Here the question is which of 9 crystals of two elements gives a maximum zone-centre phonon frequency without LO shift of 360 cm⁻¹. A deviation of 20 cm⁻¹ is allowed. The maximum zone-centre phonon frequency without LO shift is calculated candidate by candidate, using PBE+D4 in VASP. The table below shows the volume per atom for each candidate. These values come from earlier calculations.

<table>
<tr><th>candidate</th><th>volume per atom (Å³)</th></tr>
<tr><td>BN (zinc blende)</td><td>5.9</td></tr>
<tr><td>InP (zinc blende)</td><td>25.6</td></tr>
<tr><td>BP (zinc blende)</td><td>11.4</td></tr>
<tr><td>GaP (wurtzite)</td><td>20.0</td></tr>
<tr><td>AlN (zinc blende)</td><td>10.4</td></tr>
<tr><td>MgI2 (R-3m)</td><td>33.8</td></tr>
<tr><td>GaAs (wurtzite)</td><td>22.7</td></tr>
<tr><td>MgCl2 (CdI2 type)</td><td>22.3</td></tr>
<tr><td>GaSb (wurtzite)</td><td>28.5</td></tr>
</table>

Among crystals of two elements, a larger volume per atom mostly goes with a lower maximum zone-centre phonon frequency without LO shift. Earlier results show this. We use it to pick the next candidate. The search begins with InP. The maximum zone-centre phonon frequency without LO shift is 296 cm⁻¹. The value falls short. So the search moves to a smaller volume per atom. Next is GaAs, with 22.7 Å³. It yields 267 cm⁻¹. This step went the wrong way. GaAs was chosen for its volume per atom, but the result moved away. The volume per atom alone does not decide. The search continues. As the value is too low, I went on to GaP, whose volume per atom of 20.0 Å³ is smaller. The calculation gives 373 cm⁻¹. This is the crystal we were looking for.